Selecting from crystals of space group I4/mcm by longitudinal speed of sound

Among 9 crystals of space group I4/mcm, we look for one whose longitudinal speed of sound equals 5.39 km/s to within 0.09 km/s. The longitudinal speed of sound is calculated with SevenNet-0 in SevenNet, one candidate after another. The table below gives the volume per atom of every candidate, taken from earlier calculations.

```
candidate,volume per atom (Å³)
Ba3HfO5,19.428
Ir3Ge,14.501
V2Co,12.698
Ta2Co,15.613
CoMo2,14.210
SrS2,24.390
KBa4P3O,30.287
In2Co,19.118
KBa4Sb3O,37.310
```

Within crystals of space group I4/mcm, earlier results show that a lower longitudinal speed of sound is mostly found together with a larger volume per atom, and we let this guide the choice.

Our first choice is KBa4P3O, for which we obtain 3.28 km/s.

As the last result is too low, we pick CoMo2, whose volume per atom of 14.210 Å³ is smaller, and find 5.35 km/s.

That falls within the tolerance, so the search ends here with this crystal after two runs.